Target: a maximum zone-centre phonon frequency without LO shift of 584 cm⁻¹ ± 7 cm⁻¹, sought among 9 crystals of space group I-4m2 that contain silicon. Each candidate is a separate PET-OMAD-S calculation in UPET 0.3.1. The candidates and their bulk moduli, as obtained in earlier calculations, are as follows:

| candidate | bulk modulus (GPa) |
|---|---|
| HfNiRuSi2 | 189.55 |
| HfPtRuSi2 | 200.27 |
| Si4GeSn | 73.68 |
| Si5C | 112.63 |
| Si2GeSnC2 | 125.07 |
| Si2Ge3Sn | 63.91 |
| Si7Sn3 | 69.31 |
| ZrTa3Si4C8 | 193.49 |
| HfPdRuSi2 | 187.62 |

Earlier results for crystals of space group I-4m2 that contain silicon show that those with a higher bulk modulus mostly have a higher maximum zone-centre phonon frequency without LO shift, and this guided the choice of candidates. A first calculation for HfNiRuSi2 returns 533 cm⁻¹. To bring the value up, a candidate with a higher bulk modulus is needed. HfPtRuSi2, whose bulk modulus is 200.27 GPa, gives 581 cm⁻¹. As this is close enough to the target of 584 cm⁻¹, no further crystals were examined.